Target: a maximum zone-centre phonon frequency without LO shift of 613.0 cm⁻¹, within 20.0 cm⁻¹. Candidates: 12 crystals of four elements. Method: MACE-MPA-0+D3(BJ) in MACE 0.3.16, one calculation at a time.

Each candidate has a known bulk modulus from earlier work. The values are these:

| candidate | structure | bulk modulus (GPa) |
|---|---|---|
| BaCaSb4O12 | P-31m | 97.2 |
| ZnIn4CdO8 | F-43m | 137.1 |
| NaGeNO | Pca2_1 | 94.4 |
| Zr2TiSe3S3 | P3m1 | 41.4 |
| LaLuSc2O6 | R3 | 143.6 |
| AlIn2AsP2 | P3m1 | 74.5 |
| MgSc2SiO6 | P-6m2 | 174.5 |
| LaAl2GaO6 | R3 | 189.7 |
| Si4BiSb3O14 | R-3m | 232.4 |
| ZnCd4TeSe4 | R3m | 44.7 |
| Y2Sc2AlN5 | R-3m | 189.0 |
| CsLaAu4O8 | I-4 | 99.6 |

In crystals of four elements, the maximum zone-centre phonon frequency without LO shift is mostly higher where the bulk modulus is higher. Earlier results show this, and we use it to choose.

1. The search begins with ZnCd4TeSe4, whose maximum zone-centre phonon frequency without LO shift is 213.5 cm⁻¹.
2. The result is below the target. So the next pick is LaLuSc2O6, with a higher bulk modulus of 143.6 GPa. It gives 639.4 cm⁻¹.
3. By a linear estimate the target lies at a bulk modulus near 137.5 GPa. Among those left, ZnIn4CdO8 is closest (137.1 GPa). Its result: 612.9 cm⁻¹.

This is the crystal that was sought.